### Finding the share of Ta replaced by Cr that gives Ta5NbC6 (Pmmm) a chosen density of states near the Fermi level

Using LDA in SIESTA, we search for the share of Ta replaced by Cr at which the density of states near the Fermi level of Ta5NbC6 (Pmmm) comes to 0.756 states/eV per atom, allowing a deviation of 0.020 states/eV per atom. Before these calculations, we relax the crystal structures with PBEsol. The calculations cover only the settings 40, 60, 80 and 100 %.

We start the search at 40 %, which gives 0.468 states/eV per atom. The search begins at one end of the available settings. The result lies below the target, which points the search inward. The run with 60 % follows and gives 0.633 states/eV per atom. A straight line through the two latest runs meets the target near 75 %. The closest setting on offer is 80 %. It returns 0.760 states/eV per atom. Here the result reaches the target of 0.756 states/eV per atom within the tolerance, and the search ends.